The search seeks, among 11 crystals that contain selenium, one with a longitudinal speed of sound of 4.239 km/s to within 0.070 km/s, calculating each candidate in turn with PBE in SIESTA 5.4.2.

From earlier calculations, the candidates have the following volumes per atom.

\begin{tabular}{lr}
\hline
candidate & volume per atom (Å³) \\
\hline
CdSe (zinc blende) & 29.95 \\
Cd4Se3S (P-43m) & 28.98 \\
Mg3Zn2CdSe6 (P3m1) & 26.77 \\
ZnCd4TeSe4 (R3m) & 30.34 \\
HgCdSe2 (R3m) & 30.89 \\
ZnCuSe2 (R3m) & 23.05 \\
SnSe (rock salt) & 28.37 \\
Cd6SeS5 (P3m1) & 26.82 \\
TiSnSe4 (Imma) & 26.36 \\
Na4SeSO8 (F222) & 13.93 \\
MgSe (rock salt) & 21.44 \\
\hline
\end{tabular}

Candidates are selected according to a trend among crystals that contain selenium: earlier results show that a larger volume per atom mostly goes with a lower longitudinal speed of sound.

Starting with MgSe, the result is 5.477 km/s.

The value is too high. CdSe is calculated next, because its volume per atom of 29.95 Å³ is larger. The result is 3.489 km/s.

From the last two results, a linear estimate gives a volume per atom of about 26.74 Å³. The closest candidate left is Mg3Zn2CdSe6 (26.77 Å³), which gives 4.238 km/s.

The search ends here, as this crystal fulfils the requirement.